### Which biaxial strain in the (11-20) plane gives MoSe2 (P6_3/mmc) the minimum direct gap we want?

Using MVS in VASP, I look for the biaxial strain in the (11-20) plane at which the minimum direct gap of MoSe2 (P6_3/mmc) equals 1.541 eV, within 0.004 eV. All calculations start from structures relaxed with another method, HSE06+D3. I can only run the calculations at 0, +0.8, +1.6 and +2.4 %, so the answer must be picked from these settings.

The first calculation is at 0 %. It gives 1.624 eV. Too high on the first run, at a setting that cannot be pushed further: so the remaining candidates all lie on one side. The next run uses +0.8 % and gives 1.599 eV. Drawing a straight line through the last two results, I expect the target near +2.66 %. I run the closest available setting, +2.4 %, and get 1.543 eV. This meets the target of 1.541 eV within the tolerance, and the search stops.

The table below lists all the runs I have just described, in the order in which I made them.

```
strain (%),minimum direct gap (eV)
0,1.624
0.8,1.599
2.4,1.543
```